The task: find among 11 crystals of space group R3m one whose volume per atom is 20.97 Å³, within 0.40 Å³. I worked through the candidates one at a time with PW91 in GPAW 26.7.0.

I started from the known mean atomic mass of each candidate:

| candidate | mean atomic mass (u) |
|---|---|
| InAuTe2 | 141.7 |
| NbSiGeC | 51.4 |
| GaAlP2 | 39.7 |
| AlGaSbP | 62.4 |
| AlGaSbAs | 73.3 |
| GaAlAs2 | 61.6 |
| In2AsP | 83.9 |
| Al2AsP | 40.0 |
| Ga2AsP | 61.3 |
| Si3Ge | 39.2 |
| GaAuTe2 | 130.5 |

To pick the next candidate, I leaned on a pattern seen in earlier results for crystals of space group R3m: where the mean atomic mass is higher, the volume per atom is mostly larger as well.

First up is AlGaSbP, with a volume per atom of 25.12 Å³. The value is too high, so the next candidate has a lower mean atomic mass: Si3Ge, at 39.2 u, giving 21.22 Å³. So this is the crystal the search was meant to find.